Our question concerns AlAs (zinc blende): what biaxial strain in the (110) plane brings its density to 3.794 g/cm³, give or take 0.006 g/cm³? To find out, we run PBE+D4 calculations in VASP. For this task, the runs have been set up at -2.4, -1.6, -0.8 and 0 % and at no other settings.

We begin with a run at 0 %, which gives 3.717 g/cm³. Since the value is too low and stretching a crystal usually lowers its density, there is no need to test settings on the other side. The next run, at -0.8 %, produces 3.758 g/cm³. A straight line through the last two runs reaches the target at about -1.50 %. The nearest available setting is -1.6 %, and it gives 3.798 g/cm³. That is close enough to the target of 3.794 g/cm³, and the search stops after three runs.